Adjusting pressure to reach a target lattice parameter c for ScAlGa2N4 (P-42m)

I want the pressure that brings the lattice parameter c of ScAlGa2N4 (P-42m) to 4.4820 Å, within 0.0060 Å, and I find it through SevenNet-0 calculations in SevenNet 0.13.0. The workflow only runs at a fixed set of settings, so I can choose among 0, 4, 8, 12 and 16 GPa and no other values.

The first run, at 0 GPa, gives 4.5634 Å.

The value so far is too high. Since pressure usually shortens the lattice parameters, I moved to 4 GPa, which gave 4.5274 Å.

From the last two runs, a linear estimate gives roughly 9.0 GPa. I use 8 GPa, as close as the settings allow, and get 4.4945 Å.

Moving the same way again, I run at 12 GPa, since the last step did not go far enough. The result is 4.4655 Å.

This search found no setting within the tolerance. The target, 4.4820 Å, lies between the results of the neighbours 8 GPa and 12 GPa. I keep 8 GPa as the closest, with 4.4945 Å, and a linear estimate between the two gives about 9.7 GPa.